### Which of the crystals of three elements meets the density of states near the Fermi level requirement

We look for a crystal with a density of states near the Fermi level of 0.348 states/eV per atom, within 0.020 states/eV per atom, among 12 crystals of three elements. Candidates are calculated one at a time with RPBE, using Elk. All calculations used structures that had been relaxed beforehand with PBE.

The known mean atomic mass of all candidates is listed below.

| candidate | mean atomic mass (u) |
|---|---|
| Cd2AgAu (Heusler) | 132.41 |
| NbMoN2 (P-3m1) | 54.22 |
| TiNbC2 (R-3m) | 41.20 |
| TiNbCo2 (P4/mmm) | 64.66 |
| TiVGe2 (Pmm2) | 61.02 |
| Rb2WCl6 (Fm-3m) | 63.05 |
| NbAlC2 (R-3m) | 35.98 |
| PdPtW6 (P4/mmm) | 175.57 |
| GaSbN2 (P-4m2) | 54.87 |
| Zr5CN4 (R-3m) | 52.42 |
| NbGaCo2 (P4/mmm) | 70.12 |
| NbAlCo2 (P4/mmm) | 59.44 |

Earlier results for crystals of three elements show that those with a higher mean atomic mass mostly have a higher density of states near the Fermi level. This guides the choice of candidates.

Starting with NbMoN2, the calculated density of states near the Fermi level is 0.405 states/eV per atom.

The result is above the target. We therefore move to a crystal with a lower mean atomic mass, namely Zr5CN4 (52.42 u), which gives 0.337 states/eV per atom.

With this result, the search for a crystal near 0.348 states/eV per atom is complete.